### Target ionisation energy: a search through films with (10-10) faces that contain phosphorus

The question was which of 9 films with (10-10) faces that contain phosphorus came to an ionisation energy of 4.99 eV, within 0.02 eV. Candidates were calculated one after the other with r2SCAN in the unnamed code. The mean nearest-neighbour distance of each candidate was already known from earlier calculations:

```
candidate             crystal structure    film  mean nearest-neighbour distance (Å)
Al3In3SbAs3P2(10-10)               P31m   6.2 Å                               2.4393
Ga2InP3(10-10)                   P6_3mc   6.8 Å                               2.3537
In6PN5(10-10)                      P31m  10.9 Å                               2.1506
InP(10-10)                     wurtzite  10.8 Å                               2.5130
BaNaP(10-10)                      P-62m  20.4 Å                               3.0732
In6SbAs3P2(10-10)                  P31m  19.3 Å                               2.5962
GaP(10-10)                     wurtzite  16.6 Å                               2.3301
AlP(10-10)                     wurtzite  16.7 Å                               2.3388
Al3In3Sb2AsP3(10-10)               P31m   6.3 Å                               2.4751
```

Earlier results for films with (10-10) faces that contain phosphorus showed that those with a larger mean nearest-neighbour distance mostly had a lower ionisation energy. This guided the choice of candidates. Run 1 was on BaNaP(10-10). The ionisation energy came to 2.34 eV. Below target, so the search went to Al3In3SbAs3P2(10-10), whose mean nearest-neighbour distance of 2.4393 Å is smaller. Result: 5.51 eV. A linear estimate gave a mean nearest-neighbour distance of about 2.5433 Å for the target. Among the remaining crystals, InP(10-10) (2.5130 Å) came nearest. It gave 5.36 eV. Linear estimate from the last two results: target at a mean nearest-neighbour distance of about 2.6948 Å. Closest remaining candidate was In6SbAs3P2(10-10) (2.5962 Å). Result: 5.09 eV. Stopped the search after four runs. The results and the search rule placed the mean nearest-neighbour distance of the wanted crystal between 2.5962 Å and 3.0732 Å. No remaining candidate had a mean nearest-neighbour distance in that range. The closest was In6SbAs3P2(10-10), with 5.09 eV.